# Target elastic constant C11 among crystals that contain arsenic

The question is which of 17 crystals that contain arsenic has an elastic constant C11 of 55 GPa, within 5 GPa. The elastic constant C11 is calculated for one candidate at a time with SevenNet-0 in SevenNet. The volume per atom of each candidate, known from earlier calculations, is listed in the table below.

\begin{tabular}{lr}
\hline
candidate & volume per atom (Å³) \\
\hline
ErMn2AlAs (I4mm) & 16.5 \\
GaIn4AsP4 (R3m) & 25.9 \\
ScGaInAs3 (P3m1) & 27.4 \\
Al7As6P (R3m) & 23.1 \\
Cd2AsI (P3m1) & 36.3 \\
AlGa3In2As6 (P3m1) & 25.7 \\
CeNiAs (P6\_3/mmc) & 19.4 \\
Al5GaAs2N4 (P31m) & 14.5 \\
YScAl2As4 (I4/mmm) & 21.4 \\
LaAs (rock salt) & 29.5 \\
In3SbAsP (P3m1) & 30.7 \\
GaIn5As2N4 (P31m) & 19.0 \\
Ga5AsP4 (I-4m2) & 21.3 \\
TiRhAs (half-Heusler) & 17.3 \\
Ca2Eu2As2O (I4/mmm) & 24.0 \\
WAs (I4\_1md) & 16.6 \\
Al2AsP (P-4m2) & 22.1 \\
\hline
\end{tabular}

Earlier results for crystals that contain arsenic show that those with a larger volume per atom mostly have a lower elastic constant C11. This was used to guide the choice of candidates.

For TiRhAs, the first candidate, an elastic constant C11 of 184 GPa is calculated.

Too high a value is found, so the search moves to a larger volume per atom. For Cd2AsI, with 36.3 Å³, 45 GPa is obtained.

Too low a value is found, so the search moves to a smaller volume per atom. For In3SbAsP, with 30.7 Å³, 58 GPa is obtained.

Since the result lies within the tolerance of the target, the search among the crystals is ended here, after three runs.